The task: find the biaxial strain in the (001) plane that gives PbTiO3 (P4mm) a volume per atom of 12.71 Å³, within 0.02 Å³. We use PBEsol in Quantum ESPRESSO 7.5. Only the settings -2.4, -1.6, -0.8 and 0 % are available for a run, and the search stays within them.

A first run at -2.4 % returns 13.08 Å³. The search starts at the end of the available range, but the value there is too high. As a result, every remaining candidate lies on one side, and -1.6 % comes next. It yields 12.99 Å³. The value moves toward the target without reaching it. A run further on, at -0.8 %, returns 12.86 Å³. Drawing a straight line through the last two results, we expect the target at about +0.12 %. The closest setting we can use is 0 %, which yields 12.71 Å³. With this value inside the tolerance, no further run is needed.